Exercise: tuning the density of Mg2ZnO3 (I4/mmm) through the biaxial strain in the (001) plane

Exercise: find the biaxial strain in the (001) plane for which the density of Mg2ZnO3 (I4/mmm) equals 4.758 g/cm³ to within 0.007 g/cm³. We use LDA, as implemented in CP2K. Runs are possible only at the settings -0.75, 0, +0.75 and +1.5 %.

We begin at 0 %. The result is 4.799 g/cm³. The value so far is too high. We know that stretching a crystal usually lowers its density. This tells us which side to search. The next setting is +1.5 %, and it gives 4.711 g/cm³.

From the last two points, a straight line predicts the target at roughly +0.70 %. We choose +0.75 %, which is closest. The result is 4.755 g/cm³. That is close enough to 4.758 g/cm³. No further run is needed.

The table below lists all runs described above. They appear in the order in which they were made.

| strain (%) | density (g/cm³) |
|---|---|
| 0 | 4.799 |
| 1.5 | 4.711 |
| 0.75 | 4.755 |